Target effective electron mass: a search across crystals of space group I-4m2 that contain sulfur

Which of 10 crystals of space group I-4m2 that contain sulfur has an effective electron mass of 0.168 mₑ, within 0.004 mₑ? To answer this, I calculated the effective electron mass of one candidate after another with PBEsol in GPAW. The band gap of each candidate is known from earlier calculations and is listed below.

| candidate | band gap (eV) |
|---|---|
| Zn2HgSe2S | 0.4 |
| MgCd2Te2S | 1.1 |
| Hg2PbSeS2 | 0.5 |
| Zn8Te4Se3S | 0.9 |
| BeCd2Te2S | 1.0 |
| MgCd2SeS2 | 1.3 |
| Zn2HgS3 | 0.9 |
| Cd3Te2S | 0.5 |
| MgZn2SeS2 | 1.9 |
| Zn2CdS3 | 1.6 |

To choose among the candidates, I relied on earlier results for crystals of space group I-4m2 that contain sulfur: in these, the effective electron mass is mostly larger where the band gap is larger. The effective electron mass of MgCd2SeS2, the first candidate, is 0.144 mₑ. Because this is too low, I picked Zn2CdS3 next, with a larger band gap (1.6 eV). The calculation yields 0.149 mₑ. The value is below the target. Moving to a larger band gap, I calculated MgZn2SeS2, whose band gap is 1.9 eV, and found 0.167 mₑ. With this result, the crystal meets the target value 0.168 mₑ, and no further candidates were needed.